To find a crystal among 13 crystals that contain fluorine with a density of 7.01 g/cm³ to within 0.10 g/cm³, sequential PBE calculations were carried out in SIESTA. The following table contains the mean atomic mass of all candidates, which was known in advance.

```json
[
  {"candidate": "BaSrF4", "structure": "Imma", "mean atomic mass (u)": 50.2},
  {"candidate": "K2ReCl2F4", "structure": "P4/mmm", "mean atomic mass (u)": 45.7},
  {"candidate": "CuF2", "structure": "P2_1/c", "mean atomic mass (u)": 33.8},
  {"candidate": "YH2F", "structure": "P4/mmm", "mean atomic mass (u)": 27.5},
  {"candidate": "BaCaF4", "structure": "R-3m", "mean atomic mass (u)": 42.2},
  {"candidate": "GaCuF4", "structure": "Cmmm", "mean atomic mass (u)": 34.9},
  {"candidate": "BaNiF4", "structure": "Cmc2_1", "mean atomic mass (u)": 45.3},
  {"candidate": "Cs2RbYF6", "structure": "Fm-3m", "mean atomic mass (u)": 55.4},
  {"candidate": "BaCa2F6", "structure": "P-3m1", "mean atomic mass (u)": 36.8},
  {"candidate": "Na3HfF8", "structure": "Cmcm", "mean atomic mass (u)": 33.3},
  {"candidate": "LaOF", "structure": "P4/nmm", "mean atomic mass (u)": 58.0},
  {"candidate": "Na4ClF3", "structure": "Pm-3m", "mean atomic mass (u)": 23.1},
  {"candidate": "PbClF", "structure": "P4/nmm", "mean atomic mass (u)": 87.2}
]
```

Among crystals that contain fluorine, a higher mean atomic mass had mostly gone with a higher density in earlier results, and this was used to select the next candidate.

The first candidate was YH2F, with a calculated density of 2.31 g/cm³. The result fell short of the target, so a candidate with a higher mean atomic mass was calculated next. For PbClF, with 87.2 u, the result was 6.98 g/cm³. The result met the target of 7.01 g/cm³ within the tolerance, and this crystal was taken as the one sought.